We are given 8 crystals of space group P2_1/m that contain oxygen and wish to find one whose transverse speed of sound lies within 0.020 km/s of 2.646 km/s. The transverse speed of sound is computed for a single candidate at a time, with PBEsol in VASP.

Earlier calculations have provided the volume per atom for every candidate. These are collected in the following table.

| candidate | volume per atom (Å³) |
|---|---|
| NaClO3 | 13.925 |
| TiSnO3 | 14.142 |
| LuScO3 | 11.793 |
| LuYO3 | 12.704 |
| SrTeO3 | 16.166 |
| NaHO | 10.343 |
| MgZnCdO3 | 10.738 |
| Li2H4BrClO2 | 11.495 |

We are guided by earlier results for crystals of space group P2_1/m that contain oxygen: within this group, a larger volume per atom mostly goes with a lower transverse speed of sound.

We begin with SrTeO3, and its transverse speed of sound is found to be 2.038 km/s.

Too low, so a smaller volume per atom is wanted. We take NaClO3 (13.925 Å³), which yields 1.631 km/s.

The value for NaClO3 lies further from the target than before. The volume per atom is evidently not all that counts, and we proceed. To bring the value up, we move to NaHO, whose volume per atom of 10.343 Å³ is smaller. Its result is 2.649 km/s.

This is the crystal that meets the target of 2.646 km/s, and we stop after three runs.